In this section, the biaxial strain in the (11-20) plane was sought at which the mean nearest-neighbour distance of ZnCd2Se3 (P3m1) reached 2.530 Å to within 0.001 Å. The runs were made with PET-OMAD-S in UPET 0.3.1. Calculations could be performed at -1.5, -0.75, 0, +0.75 and +1.5 %, and at these settings alone.

At 0 %, the first calculation yielded 2.538 Å.

Because stretching a crystal usually moves its atoms apart, and the value up to this point was too high, -0.75 % was taken as the next setting. It yielded 2.530 Å.

The result was therefore close enough to the target of 2.530 Å, and no further runs were made.